For TiZnO3 (R-3), the mean nearest-neighbour distance depends on the biaxial strain in the (0001) plane. Runs with PBEsol in the unnamed code are used to find where it equals 1.9079 Å, within 0.0020 Å. The available runs are limited to -1.2, 0, +1.2 and +2.4 %.

A first calculation at 0 % gives 1.8981 Å. At this stage the value is too low. Because stretching a crystal usually moves its atoms apart, the search moves to +1.2 %. The result is 1.9082 Å. This lies within the tolerance. The search ends here. An interpolation between the runs places the exact value of 1.9079 Å near +1.16 %.